For PtTeS (P3m1), the share of S replaced by Sb is sought at which the distance to the site's neighbours equals 2.473 Å, with a tolerance of 0.009 Å. The values are obtained from calculations with LDA in SIESTA. The set of permitted settings comprises 0, 11.11, 16.67 and 25 % and nothing beyond these.

The starting point is 25 %, which gives 2.659 Å. Because the initial run employed an extreme setting and its result exceeded the target, the search can continue in one direction only. The setting 16.67 % is taken next and yields 2.645 Å. The last run approached the target but did not reach it. Continuing in the same direction, a calculation at 11.11 % returns 2.619 Å. Since the previous change was in the right direction but too small, the setting is advanced to 0 %, where the result is 2.473 Å. The target is thereby reached within the tolerance, and the search closes after four runs.

All of the runs are collected below, in the sequence in which they were made.

| share replaced (%) | mean distance to neighbours (Å) |
|---|---|
| 25 | 2.659 |
| 16.67 | 2.645 |
| 11.11 | 2.619 |
| 0 | 2.473 |